### What biaxial strain in the (0001) plane gives GdScIn (P6_3/mmc) the volume per atom we are after

You wanted to know what biaxial strain in the (0001) plane brings the volume per atom of GdScIn (P6_3/mmc) to 24.6 Å³, give or take 0.1 Å³. I ran PBEsol calculations in VASP to find out. The set-up only allows runs at -1.6, -0.8, 0, +0.8 and +1.6 %, so I can't check any intermediate values.

I started at +0.8 %, which gave 25.6 Å³. Because stretching a crystal usually gives it more volume, a value that is too high tells you which side of the range to search. I therefore went to -0.8 % and got 24.9 Å³. A linear estimate from the last two points puts the target at roughly -1.49 %, so the next run was at -1.6 %, the closest available setting, giving 24.5 Å³. That falls within the tolerance, so no further runs were needed.